Which shear strain between [001] and [100] gives Al8Sb6AsP (Amm2) a mean nearest-neighbour distance of 2.541 Å, to a tolerance of 0.001 Å? Runs with r2SCAN in VASP 6.6.1 settle the question. Runs can be performed only at 0, +1.8, +3.6 and +5.4 %.

Starting at +1.8 %, one obtains 2.545 Å.
This is too high, and a single run cannot show which way to move, so a second run is made at 0 %. It gives 2.548 Å.
From the last two runs, a linear estimate puts the target at about +4.2 %. At +3.6 %, the nearest setting to this, the result is 2.542 Å.
That result lies within the tolerance, and the search is complete.

The following table gives every run, in the sequence in which it was performed.

| strain (%) | mean nearest-neighbour distance (Å) |
|---|---|
| 1.8 | 2.545 |
| 0 | 2.548 |
| 3.6 | 2.542 |